### Searching crystals of space group Amm2 for a wanted Young's modulus

Here is how I searched 13 crystals of space group Amm2 for a Young's modulus of 231.1 GPa, within 9.0 GPa. The runs used PET-MAD-S 1.6 in UPET, one candidate at a time. From earlier calculations, the candidates have the following mean nearest-neighbour distances.

| candidate | mean nearest-neighbour distance (Å) |
|---|---|
| Ti4Cu3Ag | 2.612 |
| MgCd2HgS4 | 2.504 |
| MgCd2HgSe4 | 2.621 |
| Cs4Au4I3Br9 | 2.805 |
| Mg2Cd2Te3Se | 2.718 |
| Ca2AgPb | 3.168 |
| Hf3Ti3Si4 | 2.563 |
| In3BiAs3P | 2.657 |
| TiWSi4 | 2.521 |
| WMoSi3Ge | 2.594 |
| TiNbSi4 | 2.497 |
| MgCd2HgTe4 | 2.818 |
| ZrPN3 | 1.736 |

Earlier results help here. For crystals of space group Amm2, those with a larger mean nearest-neighbour distance mostly show a lower Young's modulus. So the mean nearest-neighbour distance guides the search.

1. MgCd2HgTe4 came first, with a result of 28.8 GPa.
2. The value was too low, so the next candidate needed a smaller mean nearest-neighbour distance. TiNbSi4 has 2.497 Å. Its result was 230.7 GPa.

That matches 231.1 GPa within the tolerance. This is the one. It took two runs.